The aim is a crystal among 12 crystals of space group R-3m whose effective hole mass is 1.726 mₑ, within 0.070 mₑ. The effective hole mass is obtained with PBEsol in SIESTA for one candidate after another.

Earlier calculations provide the band gap of all candidates. They are listed here.

```json
[
  {"candidate": "YTlTe2", "band gap (eV)": 0.4},
  {"candidate": "KN3", "band gap (eV)": 4.2},
  {"candidate": "Li4BrCl3", "band gap (eV)": 5.1},
  {"candidate": "CsYTe2", "band gap (eV)": 1.1},
  {"candidate": "CdPbSe2", "band gap (eV)": 0.4},
  {"candidate": "Ba2PI", "band gap (eV)": 1.4},
  {"candidate": "Hf5GeN8", "band gap (eV)": 0.6},
  {"candidate": "Li4ZnP2", "band gap (eV)": 0.7},
  {"candidate": "Sc4InN5", "band gap (eV)": 0.4},
  {"candidate": "YOF", "band gap (eV)": 5.0},
  {"candidate": "Zr3GeO8", "band gap (eV)": 2.2},
  {"candidate": "RbICl2", "band gap (eV)": 1.8}
]
```

For crystals of space group R-3m, earlier results link the band gap to the effective hole mass: where the band gap is larger, the effective hole mass is mostly larger. The choice of candidates follows this. The first candidate is Hf5GeN8, with an effective hole mass of 0.603 mₑ. Too low, so the search moves to a larger band gap. KN3, with 4.2 eV, gives 2.086 mₑ. The target lies below this value, so Zr3GeO8, at a smaller band gap of 2.2 eV, is calculated next: 1.035 mₑ. Expected range for the band gap: 2.2 eV to 4.2 eV, from the results so far and the search rule. Target: 1.726 mₑ. No untried candidate falls inside this range. Nearest computed value: 2.086 mₑ, for KN3.